We have 13 crystals that contain gallium, and we want to find one with a transverse speed of sound of 2.398 km/s, within 0.070 km/s. The transverse speed of sound is calculated with SevenNet-0 in SevenNet 0.13.0, one candidate at a time.

For each candidate, the mean atomic mass is already available. The table below lists it.

```
candidate       structure  mean atomic mass (u)
Sc2AlGa3In2O12         R3                  37.4
ZnCrGaFe             P4mm                  60.7
Ga2AsP              P-4m2                  61.3
AlGa3InSb5           Imm2                  96.0
Al3GaCd2S8             C2                  45.1
Ga3CoCu              P3m1                  66.3
Y3Ga2Ir2Sb2          C2/m                 114.9
Sc6GaInN8            C2/m                  35.4
GaInBi2O6              R3                  69.8
GaInBi2O6           P-6m2                  69.8
LaLuGa2O6          P4/mmm                  54.9
AlGaPN               Pmm2                  35.4
Ga6P5N               C222                  48.9
```

Earlier calculations on crystals that contain gallium show a trend that guides our choice: crystals of this kind with a higher mean atomic mass mostly have a lower transverse speed of sound. We begin the search with Al3GaCd2S8. The result is 2.499 km/s. The result is above the target. Moving to a higher mean atomic mass leads to Ga6P5N, whose mean atomic mass is 48.9 u. The calculation gives 2.674 km/s. Here the rule of thumb fails: Ga6P5N takes us away from the target. The mean atomic mass is a useful guide, but not the only thing that counts. We go on to the next step. Since the value exceeds the target, the next candidate should have a higher mean atomic mass. The calculation for LaLuGa2O6, whose mean atomic mass is 54.9 u, gives 2.421 km/s. This matches the target of 2.398 km/s, so this crystal is the one we were looking for. The search took three runs.